Screening crystals that contain oxygen for a wanted maximum zone-centre phonon frequency without LO shift

The aim is to find which of 11 crystals that contain oxygen has a maximum zone-centre phonon frequency without LO shift of 808.51 cm⁻¹, within 20.00 cm⁻¹. The maximum zone-centre phonon frequency without LO shift is calculated for one candidate at a time with MACE-MPA-0 in MACE 0.3.16. The table below lists the mean nearest-neighbour distance of every candidate, taken from earlier calculations.

| candidate | structure | mean nearest-neighbour distance (Å) |
|---|---|---|
| FeNi2AsO6 | R3 | 1.9248 |
| Cd4SiSnO8 | I-4 | 1.9347 |
| CrRe2O9 | P4/mmm | 1.8644 |
| Na2ReMoO6 | R-3 | 2.0275 |
| Ba2Sc3Au3O8 | R32 | 2.1470 |
| Ca2TaInO6 | P4/mmm | 2.1427 |
| NdCuO2 | I4_1/amd | 2.3292 |
| VCdO3 | Cmcm | 1.9012 |
| Cu2AuSbO4 | P2/m | 2.0577 |
| MgHgO2 | Pmmn | 2.1240 |
| MgSi2GeO7 | C2 | 1.6964 |

For crystals that contain oxygen, earlier results show that a larger mean nearest-neighbour distance mostly goes with a lower maximum zone-centre phonon frequency without LO shift, and the choice of candidates followed this trend.

For the first candidate, Na2ReMoO6, the result is 638.28 cm⁻¹. The value lies below the target. The next candidate, CrRe2O9, has a smaller mean nearest-neighbour distance of 1.8644 Å and gives 846.08 cm⁻¹. The last two results give a linear estimate of about 1.8939 Å for the mean nearest-neighbour distance. Among the candidates left, VCdO3 is closest with 1.9012 Å, and its result is 865.12 cm⁻¹. VCdO3 moves the result away from the target instead of closer, so other factors besides the mean nearest-neighbour distance matter. The search goes on. Since the value is too high, the next candidate is Cd4SiSnO8, with a larger mean nearest-neighbour distance of 1.9347 Å. Its result is 797.22 cm⁻¹. This crystal is therefore the one the search was looking for.